A screen of crystals that contain germanium by effective hole mass

This page records a search among 8 crystals that contain germanium for an effective hole mass of 2.54 mₑ (tolerance 0.08 mₑ). Each candidate was calculated individually with PBEsol as implemented in VASP 6.6.1. Earlier calculations provide the band gap for every candidate, as given in the following table.

| candidate | structure | band gap (eV) |
|---|---|---|
| Si4GeSn | P-1 | 0.4 |
| WGe2O5 | C2/m | 2.6 |
| MgGeN2 | I-42d | 2.6 |
| SiGeO4 | I-4m2 | 3.4 |
| ZrSi2GeO8 | Pm | 1.5 |
| TiGe2SnO6 | R3m | 1.5 |
| ZnGeN2 | I-42d | 1.6 |
| VTlGeC | R3m | 0.4 |

Among crystals that contain germanium, a larger band gap has in earlier results mostly gone together with a larger effective hole mass, and the search makes use of this. The first candidate is ZnGeN2, whose effective hole mass comes out as 0.40 mₑ. To raise the result, a candidate with a larger band gap is needed. SiGeO4, at 3.4 eV, gives 2.51 mₑ. Since the value is within the tolerance, this crystal is identified as the one sought, and no further candidates need to be examined.